Target strain normal to the plane for Ba4Ta2O9 (P6_3/m): search over biaxial strain in the (0001) plane

At which biaxial strain in the (0001) plane does the strain normal to the plane of Ba4Ta2O9 (P6_3/m) come to 2.1 %, within 0.2 %? Calculations with PET-OMAD-S in UPET 0.3.1 are used to answer this. Calculations are available only at the following settings: -2.4, -1.2, +1.2 and +2.4 %.

The search starts at +2.4 %, with a result of -2.4 %. It is known that a crystal that is stretched in a plane usually gets thinner across it. As the value was too low, the search moved to +1.2 %, and the result was -1.2 %. Linear estimation from the last two runs places the target near -2.1 %. The closest available setting, -2.4 %, gives 2.2 %. This lies within the tolerance of the target value, and the search ends here.